Li2GaAu (F-43m): pressure required for a given density

Task: find the pressure that brings the density of Li2GaAu (F-43m) to 8.6 g/cm³ (tolerance 0.1 g/cm³). Method: MS2, program: VASP 6.6.1. Admissible settings: 0, 5, 10 and 15 GPa. No intermediate values can be computed.

Starting at 0 GPa gives 8.0 g/cm³. With the value too low, the next setting is chosen on the side indicated by physics: pressure raises the density. This gives 5 GPa, with the result 8.6 g/cm³. The result lies within the tolerance, and the search stops here, after two runs.